Sought: the biaxial strain in the (001) plane that brings the volume per atom of Zn2Si (antifluorite) to 16.54 Å³, within 0.02 Å³. Each run uses OFR2 in VASP 6.6.1. The available settings are -2, -1, 0, +1 and +2 %. No other setting can be run.

A first run at −2 % yields 16.09 Å³. It is known that stretching a crystal usually gives it more volume. Because the current value is too low, the next run used 0 % and obtained 16.37 Å³.

The last two runs, joined by a straight line, point to about +1.2 %. At +1 %, the nearest available setting, the result is 16.49 Å³. That moved toward the target without reaching it, so the search goes on to +2 %, which gives 16.54 Å³. This is within the tolerance. The search is complete after four runs.